Using the unnamed code with PBE, we screen 11 crystals of the CsCl type one by one for a lattice parameter a of 3.926 Å within 0.040 Å.

For guidance, the mean atomic mass of each candidate is listed:

\begin{tabular}{lr}
\hline
candidate & mean atomic mass (u) \\
\hline
SiSn & 73.4 \\
TiPt & 121.5 \\
TiNi & 53.3 \\
ScAg & 76.4 \\
MnZn & 60.2 \\
AlCu & 45.3 \\
TmMg & 96.6 \\
TiPd & 77.1 \\
CsBr & 106.4 \\
InBi & 161.9 \\
ZrOs & 140.7 \\
\hline
\end{tabular}

Earlier results show that crystals of the CsCl type with a higher mean atomic mass mostly have a larger lattice parameter a. The selection follows this trend.

1. We start with MnZn, whose lattice parameter a comes out as 2.993 Å.
2. Since the value lies below the target, we turn to ZrOs, whose mean atomic mass is higher at 140.7 u. It gives 3.282 Å.
3. The result falls short of the target. Next is InBi, with a higher mean atomic mass of 161.9 u, which yields 3.903 Å.

This crystal meets the target of 3.926 Å, ending the search after three runs.